Suppose we want a crystal with a net spin moment per atom of 0.66 μB, give or take 0.05 μB, among 12 crystals of space group Pmm2. We calculate the net spin moment per atom of the candidates one by one with SCAN, using VASP. Before these calculations, the structures had been relaxed with another method, PBEsol. Before starting, it helps to look at the density of states near the Fermi level of the candidates, which earlier calculations have already provided.

| candidate | DOS within 0.2 eV of the Fermi level (states/eV per atom) |
|---|---|
| Fe2CoNi2Pt3 | 0.407 |
| Fe2Ni2AuPt3 | 0.636 |
| InNi3Au3Sn | 0.570 |
| FeNi6Pt | 0.961 |
| VPb2SbO6 | 0.149 |
| VSn2SbO6 | 0.161 |
| CoAg3 | 0.329 |
| Fe2Ni3Pt3 | 0.538 |
| MnFe2Ni2Pt3 | 0.499 |
| Fe2Ni2PdPt3 | 0.591 |
| V2AuBiO6 | 0.326 |
| InCo3Au3Sn | 0.426 |

To choose among the candidates, we relied on a trend seen in earlier results for crystals of space group Pmm2: a higher density of states near the Fermi level mostly goes with a larger net spin moment per atom.

We begin the search with MnFe2Ni2Pt3 and obtain a net spin moment per atom of 1.66 μB. This is too high, so we next take a crystal with a lower density of states near the Fermi level: VPb2SbO6, whose density of states near the Fermi level is 0.149 states/eV per atom. It gives 0.13 μB. A linear estimate from the last two results points to a density of states near the Fermi level of roughly 0.270 states/eV per atom. Among the crystals not yet calculated, V2AuBiO6 is nearest at 0.326 states/eV per atom, and we obtain 0.17 μB. That lies below the target, so we move to InCo3Au3Sn, which has a higher density of states near the Fermi level of 0.426 states/eV per atom. The calculation gives 0.67 μB. So this is the crystal that was sought, and the search ends at this point.